We want to find the biaxial strain in the (010) plane at which Mg2SiGeN4 (Pc) has a band gap of 4.90 eV, allowing 0.01 eV either way. Each run is a calculation with HSE06@PBE in GPAW. The structures used here were relaxed beforehand with PBEsol, another method. Runs are available at -0.75, 0, +0.75 and +1.5 % and at no other settings.

To begin, we try 0 %. The result is 4.83 eV. Since the value is too low and one run gives no direction, we probe at +0.75 %. This gives 4.75 eV. From a linear estimate through the last two runs we get about −0.66 %, so we run at the nearest available setting, −0.75 %. It gives 4.90 eV. That is within the tolerance, and no further runs are needed.